Using HSE06 in PySCF, we look for the biaxial strain in the (0001) plane at which the minimum direct gap of BaCd2P2 (P-3m1) comes to 1.18 eV, with a tolerance of 0.01 eV. The crystal structures come from an earlier relaxation with PBE. For this question, the available settings are -0.8, 0, +0.8 and +1.6 %, and we cannot compute any values in between.

At 0 %, our first run yields 1.21 eV. Because the result is too high and one run gives no direction, we add a run at +1.6 %, which yields 1.12 eV. From a linear estimate based on the last two runs, we expect the target near +0.53 %. We run at +0.8 %, the closest available setting, and obtain 1.18 eV. We reach the target at +0.8 %, with a result of 1.18 eV, after three runs.